At which pressure does the lattice parameter c of HgPbS2 (R3m) come to 20.49 Å? The tolerance is 0.02 Å. To answer this, I ran PBE+D3(BJ) calculations in ABINIT 10.8.3. We were limited to runs at 0, 1.5, 3, 4.5 and 6 GPa.

A first run is made at 0 GPa. It gives 20.59 Å. So far the result is too high. Since pressure usually shortens the lattice parameters, the next setting should be 3 GPa. The run with 3 GPa gives 20.41 Å. The last two runs define a straight line. This line reaches the target at roughly 1.7 GPa. The run at the nearest setting, 1.5 GPa, gives 20.49 Å. This is within the tolerance. The search is complete.